Screening crystals of three elements for a chosen transverse speed of sound

Using PBE in GPAW, we calculate the transverse speed of sound of 12 crystals of three elements one at a time until we find one that reaches 2.25 km/s within 0.10 km/s. From earlier calculations we already know the mean nearest-neighbour distance of each candidate, as listed in the following table.

```
candidate         structure  mean nearest-neighbour distance (Å)
HfSiO4                 Cmmm                                1.869
KNaH2                P4/mmm                                2.651
ZnHgSe2                P3m1                                2.565
SiGe3C4               P-43m                                1.944
Li3PSe4               I-42m                                2.370
CsPbCl3    cubic perovskite                                3.097
LiInTe2               I-42d                                2.792
ZnCdTe2              Pmc2_1                                2.717
Si2Ge5C               P-42m                                2.238
Na2ClF               P4/mmm                                2.640
CaMgSi         half-Heusler                                2.921
LiInS2                I-42d                                2.468
```

Since earlier results for crystals of three elements mostly pair a larger mean nearest-neighbour distance with a lower transverse speed of sound, we can use the mean nearest-neighbour distance to steer the search among these candidates.

1. The search opens with Si2Ge5C, whose calculated transverse speed of sound is 3.50 km/s.
2. This is too high, so a crystal with a larger mean nearest-neighbour distance is chosen next: ZnHgSe2, with a mean nearest-neighbour distance of 2.565 Å. It gives 1.66 km/s.
3. A straight line through the last two results puts the target at a mean nearest-neighbour distance of about 2.460 Å. Of the crystals left, LiInS2 comes nearest, with 2.468 Å, and it gives 2.25 km/s.

This crystal thus meets the target of 2.25 km/s within the tolerance, and the search is complete after three runs.